Effect of share of Ta replaced by V on the transverse speed of sound of TaB2 (P6/mmm)

At which share of Ta replaced by V does the transverse speed of sound of TaB2 (P6/mmm) equal 6.7 km/s, within 0.1 km/s? The question is answered by PET-OMAD-S calculations in UPET. The setting can take only the values 0, 33.3, 66.7 and 100 %, and no others are available for calculation.

A first calculation at 33.3 % gives a value of 4.5 km/s.

The result falls short of the target, but one run does not indicate the direction of change. A second run at 100 % gives 6.7 km/s. This satisfies the tolerance. In total the search comprised two runs.